### Electron affinity across films that contain titanium: a screening study

Using HSE06 in the unnamed code, candidates from 9 films that contain titanium are calculated one after another to find an electron affinity of 1.7 eV, within 0.1 eV. Relaxation of the crystal structures had been done beforehand with PBEsol. Each candidate's band gap, known from earlier calculations, appears in the following table.

```
candidate,crystal structure,film,band gap (eV)
Sc2TiSiO7(010),Cm,13.0 Å,5.64
SrTiO3(100),I4/mcm,11.0 Å,4.07
Ti2Ni2SiGe(110),–,"8 Å, Si at the surface",0.43
TiPtGe(110),half-Heusler,10.5 Å,0.39
HfTiCo2Sb2(11-20),R3m,8.4 Å,0.76
TiNiGe(110),–,"8 Å, Ge at the surface",0.43
Ti2SeO3(001),–,"9 Å, Se at the surface",2.71
ZrTiO4(001),P2/c,5.1 Å,4.22
Ti2SO3(001),–,"9 Å, S at the surface",3.17
```

In earlier results for films that contain titanium, the electron affinity is mostly smaller where the band gap is larger. This is used to choose the next candidate. The search opens with TiPtGe(110), which gives 4.1 eV. The value lies above the target, so the search turns to a larger band gap and takes Sc2TiSiO7(010), at 5.64 eV. This gives 1.7 eV. That value lies close enough to 1.7 eV, and this crystal ends the search after two runs.